The strain along [100] under uniaxial stress at which the density of PdPt3 (Cmmm) attains 19.229 g/cm³, to within 0.004 g/cm³, is to be determined. For this purpose, calculations are carried out with EAM using LAMMPS. The settings open to calculation are restricted to -1, -0.5, 0, +0.5 and +1 %.

The search is begun at +0.5 %, where 19.252 g/cm³ is obtained.

Because the current result is too high and stretching a crystal usually lowers its density, the search proceeds to +1 %. The value found there is 19.229 g/cm³. The target of 19.229 g/cm³ is reached at +1 %, where 19.229 g/cm³ is found, and the search is concluded after two runs.